The following question is considered: which of 13 crystals that contain tungsten has a mean nearest-neighbour distance of 2.6056 Å, within 0.0300 Å? The mean nearest-neighbour distance is obtained with PBEsol in GPAW 26.7.0, one candidate after another.

The following table gives the mean atomic mass of the candidates, which is available before any calculation is made.

\begin{tabular}{lrr}
\hline
candidate & structure & mean atomic mass (u) \\
\hline
Zn2FeW & P4/mmm & 92.6 \\
Ti2VWO8 & Cmm2 & 38.2 \\
WB2 & R-3m & 68.5 \\
W2Mo2BP & P2\_1 & 100.2 \\
VW2 & I4/mmm & 139.5 \\
TiTa2W2C5 & C2/m & 83.8 \\
VWN2 & Amm2 & 65.7 \\
RuW3Mo2 & Amm2 & 140.7 \\
Nb3W & P2/m & 115.6 \\
WSnTe3Se & C2/m & 127.4 \\
ReW & CsCl type & 185.0 \\
ZrTiW2C4 & C2/m & 69.4 \\
HfW4C5 & P-6m2 & 97.4 \\
\hline
\end{tabular}

In earlier results for crystals that contain tungsten, the mean nearest-neighbour distance mostly rises with the mean atomic mass, a higher mean atomic mass going with a larger mean nearest-neighbour distance. This trend guides the selection.

The first candidate is ReW, for which a mean nearest-neighbour distance of 2.7002 Å is obtained. This result is too high, so a crystal with a lower mean atomic mass is taken next: RuW3Mo2, with a mean atomic mass of 140.7 u. It gives 2.6632 Å. If the last two results are joined by a straight line, the target corresponds to a mean atomic mass of about 71.7 u. Among the remaining crystals, ZrTiW2C4, at 69.4 u, lies nearest. It yields 2.1484 Å. A straight line through the last two results places the target at a mean atomic mass of about 132.7 u. Of the candidates left, WSnTe3Se comes nearest, with 127.4 u, and it gives 2.6786 Å. From a straight line through the two most recent results, a mean atomic mass of about 119.4 u is expected to meet the target. The next candidate is Nb3W, whose mean atomic mass of 115.6 u comes closest, and the result is 2.7754 Å. Against the expectation from the rule of thumb, the value for Nb3W lies further from the target. It follows that the mean atomic mass is not all that matters, and further candidates are examined. Since the value exceeds the target, a candidate with a lower mean atomic mass is chosen, namely Zn2FeW (92.6 u). The calculation yields 2.6098 Å. The result lies within the tolerance of the target, so this is the crystal that was looked for, and the search is concluded after six runs.